Among 14 crystals of four elements, we look for a formation energy of −2.989 eV/atom, within 0.100 eV/atom. Calculations with PBE in CP2K 2026.2 test the candidates one after another. We already have the mean atomic mass for all candidates:

```
candidate	structure	mean atomic mass (u)
Ba2NbAlO6	P4/mmm	49.05
AlCuMo2S8	P2	44.91
Au4GePbP4	Amm2	119.16
In4SbAsP2	C2	89.74
YSc2Al3O9	Cmmm	26.92
NbSi5Ge3C3	P3m1	40.60
Ca2ScVO6	P2_1/c	27.20
Mg2HfGeO6	R3	39.57
ZrCo5RuGe6	Cmm2	70.98
LaAl2BiO6	I-42m	49.78
ScVSbP	P6_3mc	62.16
LuYBiSb	R3m	148.65
HfTi2CN2	I4/mmm	52.37
PdPt2Mo3Si3	P3m1	96.52
```

The choice is guided by earlier results. In crystals of four elements, a higher mean atomic mass mostly comes with a higher formation energy.

We start with PdPt2Mo3Si3. The result is −0.012 eV/atom. The value is above the target. Next is YSc2Al3O9, with a lower mean atomic mass of 26.92 u. It gives −2.955 eV/atom. This is within the tolerance. It is the crystal we were looking for.